I searched for the biaxial strain in its plane that gives WS2 (single layer) a film height of 3.392 Å, accepting a deviation of 0.005 Å. All runs used GFN1-xTB with tblite. The available settings are limited to 0, +1, +2 and +3 %, so the answer has to be taken from among these.

At 0 %, the calculation gives 3.463 Å. With the first run at the end of the available range giving a value that is too high, all remaining settings lie on one side of it. Of these, +1 % is tried next and gives 3.441 Å. Linearly, the target would be reached at about +3.2 %. The nearest setting available is +3 %, and it yields 3.383 Å. Since the target is bracketed by +1 % and +3 %, I tried +2 %, which lies between them, and obtained 3.408 Å. This concludes the search without success. The results for +2 % and +3 % lie on either side of the target of 3.392 Å, and no setting exists between them, but both miss the tolerance. Closest is +3 %, which gives 3.383 Å. Linear interpolation puts the target at approximately +2.6 %.